We search among 10 crystals of space group R3 for a crystal with a Young's modulus of 127 GPa, within 7 GPa. We calculate the Young's modulus for one candidate at a time with PET-OMat-S in UPET. For each candidate, the mean nearest-neighbour distance is known from earlier calculations, as the following table shows.

| candidate | mean nearest-neighbour distance (Å) |
|---|---|
| LaScBi2O6 | 2.22 |
| MgTi2CoO6 | 1.92 |
| Al7In2Ni6 | 2.46 |
| ScRuBi2O6 | 2.13 |
| PtIr3Sn4 | 2.73 |
| Si3Sn3N8 | 1.82 |
| AlFe3O6 | 1.95 |
| Y3Au3SeS5 | 2.59 |
| Cr2W3MoN6 | 2.12 |
| Pt4Bi7Sb | 2.79 |

The choice of candidates follows a trend seen in earlier results for crystals of space group R3. In these, a larger mean nearest-neighbour distance usually comes with a lower Young's modulus.

We start with LaScBi2O6 and obtain a Young's modulus of 63 GPa. To bring the value up, we move to Cr2W3MoN6, which has a smaller mean nearest-neighbour distance (2.12 Å). Its result is 548 GPa. From a straight line through the two most recent results, the target corresponds to a mean nearest-neighbour distance of about 2.21 Å. The closest remaining crystal is ScRuBi2O6 (2.13 Å), with a result of 118 GPa. The results to date and the search rule narrow the mean nearest-neighbour distance of the wanted crystal to the range from 2.12 Å to 2.13 Å. No candidate that we have not yet tried falls within it, so the search stops after three runs. The closest value comes from ScRuBi2O6, at 118 GPa.